For ZnCd3Se4 (Pm), the minimum direct gap should come to 1.78 eV, within 0.02 eV. Calculations with HSE06@PBE in GPAW determine the pressure needed. The geometries come from an earlier relaxation with PBEsol. Calculations are available only at the following settings: 0, 2, 4 and 8 GPa.

The search begins at 0 GPa, with a result of 1.57 eV. The opening run took the outermost setting and fell short of the target. This leaves a single direction open. Moving to 2 GPa gives 1.66 eV. Drawing a straight line through the last two results puts the target near 4.7 GPa. At the nearest setting, 4 GPa, the result is 1.74 eV. The last step went the right way but not far enough, so 8 GPa comes next. It gives 1.86 eV. The search ends without a match. Settings 4 GPa and 8 GPa are neighbours, and their results enclose the target of 1.78 eV, yet both miss the tolerance. Closest is 4 GPa at 1.74 eV. Linear interpolation places the target near 5.3 GPa.